## Finding the strain along [11-20] under uniaxial stress that gives ScAlN2 (R-3m) a chosen minimum optical phonon frequency

For ScAlN2 (R-3m), which strain along [11-20] under uniaxial stress gives a minimum optical phonon frequency of 214 cm⁻¹, within 1 cm⁻¹? We answer this with calculations in the unnamed code, using PBEsol. The choice of settings is limited to 0, +1, +2 and +3 %, and no further values can be calculated.

A first calculation at 0 % yields 218 cm⁻¹. With the first setting already at the limit of the range and its result too high, every remaining candidate lies on one side. Next in line is +2 %, with a result of 204 cm⁻¹. From the last two runs, a linear estimate places the target near +0.6 %. The run at +1 %, the nearest available, yields 211 cm⁻¹. Since 0 % and +1 % are adjacent settings whose results lie on opposite sides of 214 cm⁻¹, and neither is close enough, no setting satisfies the tolerance. The best available is +1 %, which gives 211 cm⁻¹. Linear interpolation suggests the target would lie at about +0.6 %.